Calculations with CHGNet 0.3.0 in the chgnet package were run on one candidate at a time to find which of 11 crystals that contain iron had a mean nearest-neighbour distance of 2.7885 Å, within 0.0300 Å.

For each candidate, the mean atomic mass was known beforehand:

\begin{tabular}{lr}
\hline
candidate & mean atomic mass (u) \\
\hline
NbFeSe2O2 (Cmmm) & 56 \\
Fe3AsO7 (R3m) & 32 \\
FePb (P2\_13) & 132 \\
LiLa2FeO6 (R-3) & 44 \\
FeNiB2 (Amm2) & 34 \\
NbFePb2O6 (P4/mmm) & 66 \\
FeRuBi2O6 (R3) & 67 \\
FeCuSeO (P3m1) & 54 \\
RbFeCl3 (P6\_3/mmc) & 50 \\
InFeCo2 (Heusler) & 72 \\
SrCaFe2O6 (P4/mmm) & 34 \\
\hline
\end{tabular}

For crystals that contain iron, earlier results indicated that mean nearest-neighbour distance mostly rose with mean atomic mass, with a higher mean atomic mass giving a larger mean nearest-neighbour distance. Candidates were chosen accordingly. The first calculation, for NbFeSe2O2, gave 2.2160 Å. The result was below the target, so the next candidate had a higher mean atomic mass. This was FePb (132 u), which gave 2.7833 Å. This crystal was accepted as the one sought, which ended the search.